Finding a crystal with the wanted elastic constant C13 among crystals that contain oxygen

The question was which of 11 crystals that contain oxygen had an elastic constant C13 of 100.53 GPa, within 4.00 GPa. I calculated the elastic constant C13 for one candidate at a time with MACE-MPA-0+D3(BJ) in MACE.

I started from the volume per atom values that earlier calculations had produced for the candidates:

```
candidate,volume per atom (Å³)
HfZnO3 (R3c),11.708
Y2GaInO6 (R3),13.025
LuBiS2O (P4/nmm),20.576
LaScAl2O6 (P4/mmm),10.153
MgSn7O8 (I4mm),17.911
Sc3Al2Ga2InO12 (R3),10.409
NaTaO3 (P4/mbm),12.032
K3TaSb2O9 (P-3m1),12.803
Mg6TeSeO12 (R-3),10.754
Li2SnTeO6 (R3),10.492
Si4BiSb3O14 (R-3m),10.736
```

Among crystals that contain oxygen, earlier results showed volume per atom and elastic constant C13 mostly moving in opposite directions: a larger volume per atom usually meant a lower elastic constant C13. This guided the choice.

1. My first pick was HfZnO3, with a result of 74.87 GPa.
2. That was too low, so I took a crystal with a smaller volume per atom next: LaScAl2O6, with a volume per atom of 10.153 Å³. It gave 124.65 GPa.
3. From a linear estimate based on the last two results, the target corresponded to a volume per atom of roughly 10.906 Å³. The closest remaining candidate was Mg6TeSeO12, at 10.754 Å³, which gave 88.00 GPa.
4. The result was below the target, so the next candidate needed a smaller volume per atom. I chose Sc3Al2Ga2InO12 (10.409 Å³), which gave 100.45 GPa.

With this crystal inside the tolerance, the search was complete after four runs.